Which biaxial strain in the (110) plane gives MgO (rock salt) a band gap of 4.650 eV? A deviation of up to 0.020 eV is accepted. The band gap is calculated with PBEsol in VASP. The available settings are -0.8, 0, +0.8 and +1.6 %. No others can be computed.

Start at +0.8 %. This gives 4.488 eV. That is too low. One run does not show which way to go, so we try 0 %. This gives 4.650 eV. Close enough to the target of 4.650 eV. The search ends after two runs.